Sifting through crystals of space group I4/mmm for a given mean nearest-neighbour distance

There are 12 crystals of space group I4/mmm to choose from, and the target is a mean nearest-neighbour distance of 2.46 Å, within 0.03 Å. Each candidate gets its own SevenNet-0 calculation in SevenNet. The mean atomic mass of every candidate is already known and is listed below.

```
candidate	mean atomic mass (u)
SrPd2Ge2	89.14
Hf2TiN3	74.48
Hf2TiP2O	80.47
Na2PdH4	22.35
Ca4Bi2O	84.90
Ce2BiO2	104.24
BaNi2P2	63.33
Mg4CuS5	32.11
Sr2ZnCu2S2O2	51.54
TlNi2S2	77.18
Li2Ta2PbO7	57.91
Sc2SeO2	40.18
```

Among crystals of space group I4/mmm, a higher mean atomic mass has mostly gone together with a larger mean nearest-neighbour distance in earlier results, and that pattern guides the search.

First up is Hf2TiN3, with a result of 2.18 Å.

Below the target, then. Next in line is Ce2BiO2, chosen for its higher mean atomic mass of 104.24 u, and it gives 2.58 Å.

A straight line through the last two results puts the target at a mean atomic mass of about 95.31 u. Of the candidates left, SrPd2Ge2 comes nearest (89.14 u), and it gives 2.71 Å.

With SrPd2Ge2, the value drifts away from the target despite the rule of thumb. So mean atomic mass is only part of the picture, and the search carries on. Since the value is above the target, TlNi2S2 follows, its mean atomic mass of 77.18 u being lower. It returns 2.47 Å.

This is the crystal the search was looking for, found after four runs.